## Search over strain along [100] under uniaxial stress for a target Fermi velocity of NiCu (P4/mmm)

This search looked for the strain along [100] under uniaxial stress that brought the Fermi velocity of NiCu (P4/mmm) to 2.78 ×10⁵ m/s, within 0.01 ×10⁵ m/s, using PBEsol calculations in VASP. Only 0, +1, +2 and +3 % were available as settings for the runs.

The starting point was 0 %, where the value came out as 2.84 ×10⁵ m/s. Starting from an extreme setting gave a value that was too high. With every remaining setting on one side, +2 % was tried next, and the result was 2.72 ×10⁵ m/s.

The straight line through the two latest points met the target at about +1.0 %. At +1 %, the nearest available setting, the result was 2.78 ×10⁵ m/s. Since this lay within the tolerance, the search was complete.